Among 15 crystals that contain sulfur, the crystal with a volume per atom of 30.9 Å³, within 0.4 Å³, was searched for by calculating candidates individually with PBE in Quantum ESPRESSO.

The candidates and their known mean atomic masses are listed in the table below.

```json
[
  {"candidate": "HfTiS4", "structure": "P-4m2", "mean atomic mass (u)": 59.10},
  {"candidate": "LiCo2S4", "structure": "spinel", "mean atomic mass (u)": 36.15},
  {"candidate": "Hg5Te2S3", "structure": "R3m", "mean atomic mass (u)": 135.43},
  {"candidate": "HgS", "structure": "wurtzite", "mean atomic mass (u)": 116.33},
  {"candidate": "Ti4SN4O", "structure": "Cm", "mean atomic mass (u)": 29.56},
  {"candidate": "LaSO", "structure": "Cmce", "mean atomic mass (u)": 62.32},
  {"candidate": "BaSrTi2S6", "structure": "P4/mmm", "mean atomic mass (u)": 51.30},
  {"candidate": "Mn2SeS", "structure": "C222", "mean atomic mass (u)": 55.23},
  {"candidate": "ZrSbS2", "structure": "Pmm2", "mean atomic mass (u)": 69.28},
  {"candidate": "ZnCdGeS4", "structure": "Imma", "mean atomic mass (u)": 54.09},
  {"candidate": "BaSrZr2S6", "structure": "P-6m2", "mean atomic mass (u)": 59.98},
  {"candidate": "ZrCrS2", "structure": "Pmm2", "mean atomic mass (u)": 51.84},
  {"candidate": "NaNbS2", "structure": "P6_3/mmc", "mean atomic mass (u)": 45.00},
  {"candidate": "CdSn3S4", "structure": "R-3m", "mean atomic mass (u)": 74.60},
  {"candidate": "LaTiSO2", "structure": "P4/mmm", "mean atomic mass (u)": 50.17}
]
```

Earlier data for crystals that contain sulfur suggest that the mean atomic mass and the volume per atom vary together: where the mean atomic mass is higher, the volume per atom is mostly larger as well. The choice of candidates followed this pattern.

We began with ZnCdGeS4, for which the volume per atom was calculated to be 20.9 Å³. The result lies below the target. The next candidate, HgS, has a higher mean atomic mass (116.33 u) and gave 27.0 Å³. With the result below the target, the search moved to Hg5Te2S3, whose mean atomic mass is higher at 135.43 u, and obtained 30.7 Å³. This crystal thus satisfies the target of 30.9 Å³ and concludes the search.